The question addressed here is what strain along [11-20] under uniaxial stress gives Mg3Sb2 (P-3m1) a transverse strain of −0.33 %, to within 0.06 %. Each step is a calculation with r2SCAN, carried out in VASP 6.6.1. The available settings are limited to -2, -1, +1 and +2 %.

At +2 %, the starting point, the result is −0.60 %. The value so far is too low. Since a crystal that is stretched in one direction usually shrinks across it, the next run used −1 %, which gave 0.33 %.

From a linear estimate the target should lie at roughly +1.1 %. The run is made at +1 %, the closest available setting, and returns −0.31 %. The value is accepted, being within the tolerance, and the search ends.